# A search among crystals of space group R-3m that contain silicon for a given maximum atomic spin moment

We calculate the maximum atomic spin moment of 10 crystals of space group R-3m that contain silicon one after the other with PBE in VASP 6.6.1, until a value lies within 0.10 μB of 1.85 μB. For each candidate, the volume per atom is known from earlier calculations:

| candidate | volume per atom (Å³) |
|---|---|
| Ta6Mn16Si7 | 12.61 |
| Fe6HgSi4 | 12.58 |
| VFe6Si4 | 11.69 |
| LiNi6Si4 | 11.61 |
| CrFe11Si4 | 10.91 |
| Y4Co9Si5 | 14.17 |
| Mn4Ga3Co8Si | 11.53 |
| Ga3Fe4Co8Si | 11.56 |
| Mn4AlCo8Si3 | 11.23 |
| K4Ni6AuSi2 | 19.78 |

Within crystals of space group R-3m that contain silicon, earlier results link a larger volume per atom to a smaller maximum atomic spin moment in most cases. Candidates are chosen with this in mind. The first candidate is Mn4AlCo8Si3, with a maximum atomic spin moment of 2.94 μB. To bring the value down, Ta6Mn16Si7 is chosen for its larger volume per atom of 12.61 Å³. It yields 1.81 μB. This value matches the target of 1.85 μB within the tolerance, so the search ends with this crystal.